Locating a specified lattice parameter a among crystals of space group P6/mmm that contain silicon

Target: a lattice parameter a of 4.1505 Å, within 0.0500 Å, among 11 crystals of space group P6/mmm that contain silicon. Each candidate is calculated with PBEsol in GPAW, one after the other. The mean atomic mass of each candidate is already known and is listed below.

```
candidate  mean atomic mass (u)
LiRu3Si2                   61.1
CoSi2                      38.4
LaIr3Si2                  128.6
FeSi                       42.0
TaSi2                      79.0
LaNi2Si3                   56.8
LaCo3Si2                   62.0
LaRu3Si2                   83.0
ZrPt6Si6                  110.0
ZrCo6Si6                   47.2
MoSi2                      50.7
```

In crystals of space group P6/mmm that contain silicon, the lattice parameter a is mostly larger when the mean atomic mass is higher, as earlier results show. The search uses this trend to pick candidates.

For ZrPt6Si6, the first candidate, the result is 5.4492 Å.

Since the value is above the target, a crystal with a lower mean atomic mass is chosen next. This is FeSi, at 42.0 u, and it gives 4.8036 Å.

To lower the result, the search moves to a lower mean atomic mass, choosing CoSi2 (38.4 u). Its result is 4.1321 Å.

The result is close enough to the target, and the search stops at this crystal.